Finding the pressure that sets the band gap of CaC2 (I4/mmm)

For CaC2 (I4/mmm) we seek the pressure that brings its band gap to 0.15 eV, allowing a tolerance of 0.05 eV. The calculations are run with PBEsol in Quantum ESPRESSO 7.5. Only the settings 0, 5, 10, 15 and 20 GPa can be computed. Intermediate values are not available.

The first run, at 0 GPa, gives 1.02 eV. The opening run, at an extreme setting, gave too high a value. That leaves settings on a single side. Next is 5 GPa, with a result of 0.69 eV.

The straight line through the last pair of points crosses the target at about 13.2 GPa, so the next run is at 15 GPa, the nearest setting. It yields 0.17 eV. This lies within the tolerance, so we are finished after three runs.